# Finding a crystal with a target density among crystals that contain antimony

Which of 10 crystals that contain antimony has a density of 4.28 g/cm³, within 0.10 g/cm³? The density is computed one candidate at a time with PBEsol in GPAW.

The table gives the mean atomic mass, known beforehand for all candidates.

| candidate | structure | mean atomic mass (u) |
|---|---|---|
| Al6Sb3As2P | Cm | 59.00 |
| Cs2AgSbCl6 | Fm-3m | 70.81 |
| Li18SbAs5 | P-62m | 25.89 |
| Li2CuSb | F-43m | 49.80 |
| Al3GaSb4 | P-43m | 79.71 |
| AlIn4Sb5 | Imm2 | 109.51 |
| InSb | CsCl type | 118.29 |
| Li6BiSb | P4/mmm | 46.55 |
| InBSbN | P3m1 | 65.35 |
| YSb2 | P6/mmm | 110.81 |

The choice uses a trend from earlier results for crystals that contain antimony: where the mean atomic mass is higher, the density is mostly higher too.

I started with InSb. Its density comes out as 7.63 g/cm³.

Above the target. A lower mean atomic mass is tried with Li2CuSb (49.80 u), which gives 5.38 g/cm³.

Since the value is too high, the next candidate is Li18SbAs5, whose mean atomic mass is lower (25.89 u). Result: 2.60 g/cm³.

By a linear estimate the target needs a mean atomic mass of about 40.34 u. I ran Li6BiSb (46.55 u), the nearest remaining, and got 4.32 g/cm³.

That is the one, so no further candidates need to be checked.